Using GPAW with PBE0@PBE, the minimum direct gap is calculated for candidates from 13 crystals that contain oxygen, one at a time, until one reaches 5.74 eV within 0.10 eV. The geometries used here are not relaxed with the same method as the properties. They come from an earlier relaxation with PBEsol. Each candidate's mean atomic mass is known beforehand and is given in the table below.

```
candidate   structure  mean atomic mass (u)
Mg2ZnCdO4        P4mm                 36.30
WSnO5              Pm                 54.65
GaInBi2O6       P-6m2                 69.85
NaLiNb2O6          R3                 31.17
ZrO2             I4/m                 41.07
BeSO4             I-4                 17.51
BaSO4           F-43m                 38.90
HfSnO4          P-4m2                 60.20
KLaHf2O6       P4/mmm                 63.10
MgAl4HgO8       F-43m                 32.92
CdPbSe2O6          Pm                 57.35
Si3GeO8          Immm                 23.74
BaSrNb4O12       P2/m                 43.81
```

In earlier work on crystals that contain oxygen, those with a higher mean atomic mass were mostly found to have a smaller minimum direct gap. Candidates are picked with this in mind.

1. A first calculation, for MgAl4HgO8, returns 4.80 eV.
2. The result lies below the target. The next choice, Si3GeO8, has a lower mean atomic mass of 23.74 u and gives 6.67 eV.
3. Drawing a straight line through the two latest results gives a mean atomic mass of about 28.31 u. NaLiNb2O6, with 31.17 u, is the nearest of those remaining and gives 5.79 eV.

This crystal is therefore the one being looked for.